# Selecting among crystals of space group Cmmm that contain platinum a crystal with a chosen density

This section shows how to search a set of 10 crystals of space group Cmmm that contain platinum for a density of 10.73 g/cm³, within 0.40 g/cm³. The density of each candidate is calculated in turn with PBEsol in the unnamed plane-wave code. To guide the search we use the mean atomic mass, which is known for each candidate and shown in the following table.

| candidate | mean atomic mass (u) |
|---|---|
| Al3PtRu2 | 79.69 |
| PdPt3 | 172.91 |
| Cs2PtI2Cl2 | 112.23 |
| Co3Pt | 92.97 |
| Fe7Pt | 73.25 |
| Fe4Co3Pt | 74.41 |
| Al3Pt5 | 132.04 |
| CuPt3 | 162.20 |
| Al5Co2Pt3 | 83.80 |
| Y2AlGaPt8 | 152.93 |

Earlier results for crystals of space group Cmmm that contain platinum show that those with a higher mean atomic mass mostly have a higher density. We use this trend to guide our choice.

The first candidate is CuPt3, with a calculated density of 18.93 g/cm³. Since the value is too high, the next candidate should have a lower mean atomic mass. We take Co3Pt (92.97 u) and find 13.08 g/cm³. The result exceeds the target. Following the rule of thumb, we move to a lower mean atomic mass and calculate Fe7Pt, whose mean atomic mass is 73.25 u. The result is 10.26 g/cm³. Assuming a straight line through the two most recent points, the target should correspond to a mean atomic mass of about 76.54 u. We therefore calculate Fe4Co3Pt, whose mean atomic mass of 74.41 u is closest, and obtain 10.60 g/cm³. With this result we have found the crystal we were looking for, and no further candidates need to be examined.